### SrMgS2 (R-3m): setting the minimum direct gap through the choice of strain along [11-20] under uniaxial stress

The aim was a minimum direct gap of 3.05 eV for SrMgS2 (R-3m), to within 0.01 eV, by adjusting the strain along [11-20] under uniaxial stress. The calculations used PBE in VASP. No settings other than -1, 0, +1 and +2 % can be used for the runs.

At 0 %, the calculation gives 3.01 eV. That is too low, and a single run does not show which way to go, so the next run was at +1 %. It gave 2.97 eV. Drawing a straight line through the two most recent points puts the target near -1.0 %, so the next run is at -1 %, the closest setting available, and it yields 3.04 eV. This lies within the tolerance, so the search ends here.